At which share of Mo replaced by Cr does the maximum atomic spin moment of FeCoMo4B4 (P4/m) reach 1.89 μB, within 0.01 μB? Calculations with PBE in Quantum ESPRESSO answer this. Calculations are available only at the following settings: 0, 25, 50, 75 and 100 %.

The search begins at 75 %, where the result is 1.65 μB. Too low, then. One result alone does not show the direction, so the next run is at 50 %. The result is 1.73 μB. From a straight line through the two most recent results, the target lies at about 0 %. So the next run is at 0 %, the nearest available setting. It gives 1.89 μB. This is within the tolerance of the target, so the search ends here.